To find the pressure that brings the density of TiNbPb2O6 (P4/mmm) to 8.885 g/cm³ (tolerance 0.040 g/cm³), we ran a series of PET-OMAD-S calculations in UPET. Within this study, runs can be made at 0, 2.5, 5 and 10 GPa and at no other setting.

Starting from 5 GPa, we obtain 8.765 g/cm³.

At this stage the result was too low. It is known that pressure raises the density, so 10 GPa was chosen next, giving 8.975 g/cm³.

Neither 5 GPa nor 10 GPa, which are neighbouring settings, gives a result within the tolerance, although the target of 8.885 g/cm³ lies between their values. The closest result is that of 10 GPa, namely 8.975 g/cm³. A linear estimate between the two points gives about 7.9 GPa.